A series of optB88-vdW calculations in SIESTA was undertaken to establish the biaxial strain in the (001) plane at which the band gap of AlGaO3 (Cm) lies within 0.02 eV of 3.45 eV. All calculations start from structures that had previously been relaxed with PBEsol. Runs are possible at -2, -1, 0, +1 and +2 % and at no other settings.

The initial run was made at 0 % and produced 3.27 eV. The result lies below the target. Since one run alone does not indicate the direction of change, a further calculation was performed at +1 %. It gave 3.17 eV. On a straight-line estimate through the last two results, the target lies at about -1.8 %. The next run was therefore made at -2 %, the nearest possible setting, and gave 3.45 eV. The result is within the tolerance, so no further runs are required.